Our aim was to find a candidate among 11 crystals that contain sulfur with an effective hole mass within 0.03 mₑ of 0.76 mₑ. The calculations were done one crystal at a time in SIESTA with optB88-vdW.

The table below lists the minimum direct gap of each candidate, taken from earlier calculations.

```
candidate	structure	minimum direct gap (eV)
PtSnS4	P2/m	0.922
Zn2CdSe2S	I-4m2	1.092
HfTl2As2S6	P-3	1.887
Ge2SeS	Pmn2_1	1.173
AlAg2BS4	I-4	2.231
Ga2In2Se3S	P3m1	0.311
PbS	rock salt	0.615
WS2	R3m	1.810
LiLu4InS8	F-43m	0.535
Zn6Se5S	R3	1.310
Mg2ScCuS4	I-42m	2.309
```

To pick candidates, we used a trend from earlier results for crystals that contain sulfur. There, a larger minimum direct gap mostly comes with a larger effective hole mass. We started with Mg2ScCuS4, which gives 1.95 mₑ. The result is too high. Ga2In2Se3S, with a minimum direct gap of 0.311 eV, is a candidate with a smaller minimum direct gap, and it gives 0.12 mₑ. Drawing a straight line through the two latest results, we expect the target near a minimum direct gap of 1.010 eV. The closest remaining candidate is Zn2CdSe2S at 1.092 eV, which gives 0.24 mₑ. The value is below the target, so we picked AlAg2BS4, which has a larger minimum direct gap (2.231 eV). Its result is 0.92 mₑ. A linear estimate based on the last two results gives a minimum direct gap of about 1.963 eV. Of the remaining crystals, HfTl2As2S6 is closest at 1.887 eV, and its result is 0.58 mₑ. In the end the search came up empty. To hit 0.76 mₑ, we would need a crystal whose minimum direct gap is between 1.887 eV and 2.231 eV, going by the trend in our results and the rule we followed. There is no untried candidate in that range, so we stopped after five runs. The closest value we saw was 0.92 mₑ, for AlAg2BS4.